The aim is to find, among 12 crystals of four elements, a crystal whose effective electron mass is 0.23 mₑ to within 0.04 mₑ. Each candidate is calculated in turn with r2SCAN using VASP. From earlier calculations, the minimum direct gap of each candidate is already known:

```
candidate   structure  minimum direct gap (eV)
Sr2CaHf3O9     P4/mmm                      4.7
NaAsNF            R3m                      2.4
AlGaIn2As4         Cm                      0.7
BaCaHf2O6        Pmm2                      4.5
Ag6AsPS8           Pm                      1.1
Sc3Si2N3O4      I-4m2                      2.6
ZrTiPb2O6         R3m                      3.2
Na2Mg2SbP        P4mm                      1.4
HfCd4SiO8        P2/m                      1.8
BaSc2TiO6         R32                      2.5
ZrHf2SnO8       I-42m                      4.5
GaH3NF3          Aem2                      6.4
```

Since earlier results for crystals of four elements show that a larger minimum direct gap mostly comes with a larger effective electron mass, that relation is used to decide which candidate to try.

For the first candidate, AlGaIn2As4, the calculated effective electron mass is 0.05 mₑ.

That is too low, so the next candidate should have a minimum direct gap that is larger: Na2Mg2SbP, with 1.4 eV. It gives 0.29 mₑ.

Drawing a straight line through the two most recent results suggests a minimum direct gap near 1.2 eV, so the next candidate is Ag6AsPS8, with 1.1 eV, which yields 0.24 mₑ.

This crystal fits the requirement, so no further candidates need to be checked.